# A search for a set band gap across crystals of space group C2/c

The task is to find which of 11 crystals of space group C2/c has a band gap of 3.6 eV, within 0.2 eV. We calculate the band gap one candidate at a time with PBE in GPAW. These calculations use structures previously relaxed with PBEsol.

The table below lists the known mean atomic mass of each candidate.

```
candidate  mean atomic mass (u)
KFeTe2                       88
SrAl4O7                      26
KCoSe2                       64
Li2PbO3                      45
NaNiS2                       36
LiNbO3                       30
NaGaGe2O6                    33
TaAlO4                       45
YNbO4                        41
NiAs2                        70
NaGaSi2O6                    24
```

Within crystals of space group C2/c, a higher mean atomic mass mostly means a smaller band gap, as earlier results show. This trend steers the selection. The search begins with SrAl4O7. Its band gap comes out at 3.9 eV. Too high. The next choice is LiNbO3, with a higher mean atomic mass of 30 u, and it returns 3.7 eV. The result lies within the tolerance, so this is the crystal we look for, found after two runs.